**A screen of crystals that contain lead for a chosen elastic constant C11**

The question was which of 12 crystals that contain lead had an elastic constant C11 of 100 GPa, within 9 GPa. We calculated the elastic constant C11 one candidate at a time, with PBEsol in VASP. The table shows the mean nearest-neighbour distance of the candidates, as found in earlier calculations.

```
candidate  structure  mean nearest-neighbour distance (Å)
Sr2TiPbO6       P4mm                                 2.09
Cs2VPbBr6      Fm-3m                                 2.89
CdPbSe2         R-3m                                 2.89
BaPbBi2       P4/mmm                                 3.56
Ag2PbS2        P-3m1                                 2.67
Pb3TeSeS        P3m1                                 3.04
TiPbBi2O6         R3                                 2.09
Na2LiPb        F-43m                                 3.18
La2TiPbO6        R-3                                 2.10
PbAs2O6        P-31m                                 1.93
CdPb3Se4        R-3m                                 2.97
MgPbN2          R-3m                                 2.30
```

Among crystals that contain lead, a larger mean nearest-neighbour distance had mostly gone with a lower elastic constant C11 in earlier results. We used this to choose. First came TiPbBi2O6. Its elastic constant C11 was 161 GPa. Above the target. A crystal with a larger mean nearest-neighbour distance was needed. We took MgPbN2 (2.30 Å), which gave 304 GPa. The result for MgPbN2 moved away from the target. This went against the rule of thumb. So mean nearest-neighbour distance was not all that counted. The search went on. Since the result lies above the target, the next candidate should have a larger mean nearest-neighbour distance. The choice is BaPbBi2 (3.56 Å), giving 59 GPa. The linear estimate gave a mean nearest-neighbour distance of about 3.35 Å. Na2LiPb, at 3.18 Å, was the nearest candidate left. Its result was 24 GPa. Against the rule of thumb, Na2LiPb took us further from the target. Clearly mean nearest-neighbour distance was not the only factor. The search continued. With the result below the target, we turned to Ag2PbS2, whose mean nearest-neighbour distance of 2.67 Å is smaller. It yielded 100 GPa. Ag2PbS2 gave 100 GPa. That met the target of 100 GPa, after five runs.